Locating the biaxial strain in the (001) plane at which Ba2TiSnO6 (P4/mmm) reaches a target minimum direct gap

This section describes a search: at which biaxial strain in the (001) plane does the minimum direct gap of Ba2TiSnO6 (P4/mmm) come to 2.02 eV, within 0.01 eV? The calculations were done with PBEsol, using GPAW 26.7.0. For this question the available settings are -1.2, 0, +1.2 and +2.4 %. Intermediate values cannot be run.

The search begins at −1.2 %, with a result of 2.12 eV. Because the first run already sat at the end of the range and came out too high, every remaining setting lies on one side of it. We therefore continued with +1.2 % and obtained 2.06 eV.

A linear estimate from the last two runs puts the target near +2.8 %. We run at +2.4 %, the closest setting available, and get 2.02 eV. This is within the tolerance, so the search ends here.